The task is to find, among 10 crystals of space group I4/mmm that contain tungsten, a crystal whose elastic constant C33 is 413.5 GPa within 9.0 GPa. Each candidate is computed in turn with r2SCAN in the unnamed code.

From earlier calculations we already have the formation energy for every candidate:

| candidate | formation energy (eV/atom) |
|---|---|
| TaW2 | -0.12 |
| Nb2W3 | -0.04 |
| WSi2 | -0.31 |
| Ni8W | -0.01 |
| Ru8W | 0.10 |
| WAs2 | 0.26 |
| TiW2 | -0.03 |
| Nb2W2C3 | -0.23 |
| Al3W2 | 0.07 |
| CuRuW2 | 0.26 |

Since earlier results for crystals of space group I4/mmm that contain tungsten show that a higher formation energy mostly comes with a lower elastic constant C33, the formation energy serves as a guide.

Starting with WAs2, the calculation gives an elastic constant C33 of 50.2 GPa. Too low, then. Next is Nb2W2C3, whose formation energy of -0.23 eV/atom is lower, and it yields 549.5 GPa. By a straight line through the two latest results, the target lies near a formation energy of -0.10 eV/atom. Trying TaW2 (-0.12 eV/atom) gives 443.8 GPa. The last two results, joined by a straight line, point to a formation energy of about -0.09 eV/atom. Nearest among those left is Nb2W3 (-0.04 eV/atom), which yields 415.1 GPa. This is the crystal we were looking for, so the search ends.